This experiment determines, with CHGNet 0.3.0 in the chgnet package, the biaxial strain in the (001) plane at which La3Tl (Cu3Au type) has a strain normal to the plane within 0.400 % of 4.849 %. The available settings are limited to -2.4, -1.2, +1.2 and +2.4 %, and each run uses one of these.

Starting at -1.2 %, the calculation yields 2.357 %.

The current result is too low. It is known that a crystal that is stretched in a plane usually gets thinner across it, so the search moves to -2.4 %, where the value is 4.572 %. This meets the target of 4.849 % within the tolerance, and the search stops here.